Find the biaxial strain in the (0001) plane at which Au3Pt2 (R-3m) has a strain normal to the plane of 2.11 %, within 0.20 %. The runs use HSE06 in the unnamed plane-wave code. We may compute the crystal at -2, -1, +1 and +2 % and at no other setting.

We begin at +2 % and obtain -1.92 %.

Because a crystal that is stretched in a plane usually gets thinner across it, a result that is too low calls for -1 % next. It gives 0.98 %.

The last two runs, joined by a straight line, meet the target at about -2.2 %. At -2 %, the nearest setting, the result is 2.09 %.

This lies within the tolerance, so the search ends after three runs.

The complete sequence of runs is given in the table that follows.

```
strain (%)  normal strain (%)
2                       -1.92
-1                       0.98
-2                       2.09
```